This section seeks, among 12 crystals that contain tin, a crystal whose volume per atom equals 24.0 Å³ to within 0.6 Å³, with each candidate calculated in turn using MACE-MPA-0 as implemented in MACE 0.3.16. Each candidate's mean atomic mass is available beforehand and is given in the following table.

| candidate | mean atomic mass (u) |
|---|---|
| Ba2Sn3 (Immm) | 126 |
| MgSnS2 (Pmm2) | 52 |
| SnPbSeO2 (I4mm) | 87 |
| Ge4SnSe5 (I4/mmm) | 80 |
| HfSi2SnC2 (P3m1) | 63 |
| CdCu2SnTe4 (I-42m) | 109 |
| Hf2SnSe6 (Immm) | 106 |
| Li2Sn2O5 (Ccc2) | 37 |
| HfSnPb3O7 (I4mm) | 86 |
| Sn4Te2SeS (C2/m) | 105 |
| K3Ba2NaSn2O8 (P1) | 49 |
| ZnAu2SnS4 (I-42m) | 88 |

Previous results for crystals that contain tin suggest a common trend: where the mean atomic mass is higher, the volume per atom is mostly larger as well, and the search draws on this.

Starting with MgSnS2, the calculation gives a volume per atom of 21.7 Å³. With the value too low, the next choice is HfSi2SnC2, which has a higher mean atomic mass of 63 u and gives 16.2 Å³. With HfSi2SnC2, the result moves away from the target rather than towards it, indicating that the mean atomic mass is not the whole story. The search continues with the remaining candidates. Because the value is below the target, ZnAu2SnS4 is tried next, since its mean atomic mass of 88 u is higher. It returns 23.2 Å³. Since this is too low, a crystal with a higher mean atomic mass is taken next: Hf2SnSe6, with a mean atomic mass of 106 u, which gives 24.0 Å³. It follows that this is the crystal being looked for, found after four runs.